This section looks for the thickness of a film with (001) faces that brings the minimum direct gap of Na3SbS4 (I-43m) to 2.565 eV within 0.010 eV. Each run is an r2SCAN calculation in VASP. Runs can only be done at the following settings: 7.1, 10.7, 14.2 and 17.8 Å.

The first run, at 17.8 Å, gives 2.501 eV. The first run used the setting at one end of the range, and its result was too low. That leaves only the settings on one side, so the next run uses 10.7 Å, which gives 2.588 eV. The runs at 10.7 Å and 17.8 Å bracket the target. We go to 14.2 Å, between them, and get 2.559 eV. With 2.559 eV at 14.2 Å, we are within tolerance, so the search ends here after three runs.

The table below lists every run described above, in the order in which it was made.

| thickness (Å) | minimum direct gap (eV) |
|---|---|
| 17.8 | 2.501 |
| 10.7 | 2.588 |
| 14.2 | 2.559 |